## Finding the right biaxial strain in the (001) plane for a target volume per atom of HfTi3Si4 (Pm)

We want to find the biaxial strain in the (001) plane at which HfTi3Si4 (Pm) has a volume per atom of 15.62 Å³, to within 0.02 Å³. The calculations use PET-OMat-S in UPET 0.3.1. Only the settings -1, -0.5, 0, +0.5 and +1 % can actually be computed here.

Starting at 0 %, we obtain 15.55 Å³. The current value is too low. From physics, stretching a crystal usually gives it more volume, so the search moves on to +1 %. The result is 15.72 Å³.

A straight line through the last two runs reaches the target at about +0.41 %. The nearest available setting is +0.5 %, and it gives 15.63 Å³. That meets the target, so we stop after three runs.

The following table gathers the runs discussed above and keeps the order in which they were run.

```
strain (%)	volume per atom (Å³)
0	15.55
1	15.72
0.5	15.63
```